The aim is to find, among 11 crystals that contain fluorine, a crystal with a volume per atom of 9.12 Å³ within 0.50 Å³. Candidates are calculated one after another with PBEsol in VASP.

Each candidate is listed here with its mean atomic mass, which needs no new calculation.

| candidate | mean atomic mass (u) |
|---|---|
| Na2GaTlF6 (Fm-3m) | 43.41 |
| KF (P6_3mc) | 29.05 |
| NaF (CsCl type) | 20.99 |
| OF2 (Cmmm) | 18.00 |
| Rb2InBiF6 (Fm-3m) | 60.87 |
| BaZnSbF (P4/nmm) | 85.87 |
| BaMgPF (P4/nmm) | 52.90 |
| CuF (NiAs type) | 41.27 |
| NaF (rock salt) | 20.99 |
| CuF (wurtzite) | 41.27 |
| HF (Pnma) | 10.00 |

Among crystals that contain fluorine, a higher mean atomic mass mostly goes with a larger volume per atom, according to earlier results. The search uses this to choose the next candidate.

We start with NaF (CsCl type), which gives 11.13 Å³. To bring the value down, the search moves to a lower mean atomic mass. With 10.00 u, HF is chosen, and it gives 9.09 Å³. That matches the target of 9.12 Å³, so this is the crystal that was sought.